**On the biaxial strain in the (001) plane required for a given mean nearest-neighbour distance of TiSi2 (Fddd)**

For TiSi2 (Fddd), the biaxial strain in the (001) plane is sought at which the mean nearest-neighbour distance comes to 2.5285 Å, within 0.0008 Å. Each run is a calculation with PBEsol in the unnamed plane-wave code. The set of settings at which calculations were possible is limited to -2, -1, 0, +1 and +2 %.

At 0 %, the initial run yields 2.5226 Å. The value obtained so far is too low. Since stretching a crystal usually moves its atoms apart, the next run uses +1 %, which gives 2.5261 Å. A linear estimate from the last two runs places the target near +1.7 %. The closest setting that can be used is +2 %, and there the value is 2.5300 Å. Between the adjacent settings +1 % and +2 % the result passes the target of 2.5285 Å, but neither lies within the tolerance. The nearest result is that of +2 %, namely 2.5300 Å. By linear interpolation, the target would be reached at about +1.6 %.

The runs described above are collected in the following table, in the order in which they were carried out.

| strain (%) | mean nearest-neighbour distance (Å) |
|---|---|
| 0 | 2.5226 |
| 1 | 2.5261 |
| 2 | 2.5300 |